# Identifying one of the sheets that contain tin with a specified energy above the bulk

This entry records a search among 10 sheets that contain tin for one with an energy above the bulk of 0.434 J/m², to within 0.003 J/m². Candidates are calculated one after another using optB88-vdW in CP2K.

From previous calculations, the following values of the mean nearest-neighbour distance are known for the candidates.

| candidate | form | mean nearest-neighbour distance (Å) |
|---|---|---|
| Zr2PtSnS8 | single layer | 2.489 |
| SnS2 | 4 layers | 2.627 |
| BaSnPCl | 2 layers | 2.927 |
| ZrSnS4 | 2 layers | 2.579 |
| Si3SnPbC3 | single layer | 2.073 |
| HfSnSe2S2 | single layer | 2.580 |
| NbSnSe4 | single layer | 2.660 |
| TaSnS4 | 2 layers | 2.481 |
| Hf2SnS6 | single layer | 2.532 |
| PtSnSe4 | 2 layers | 2.595 |

Previous results for sheets that contain tin point to an opposing tendency, namely that a larger mean nearest-neighbour distance mostly accompanies a lower energy above the bulk. This informs the choice. First, NbSnSe4 was calculated, giving 0.418 J/m². The value lies below the target. The next calculation was for Hf2SnS6, which has a smaller mean nearest-neighbour distance (2.532 Å), and the result was 0.373 J/m². Against expectation, Hf2SnS6 gave a result further from the target. The mean nearest-neighbour distance does not account for everything, and the search goes on. As the value is too low, the search moved to a smaller mean nearest-neighbour distance, choosing Si3SnPbC3 (2.073 Å). The calculation gave 0.458 J/m². The result exceeds the target. The next candidate is therefore TaSnS4, whose mean nearest-neighbour distance is larger at 2.481 Å. Its result was 0.450 J/m². Too high. Following the rule of thumb, Zr2PtSnS8 was chosen next for its larger mean nearest-neighbour distance of 2.489 Å, and it gave 0.432 J/m². This identifies the crystal in question, and no further candidates were examined.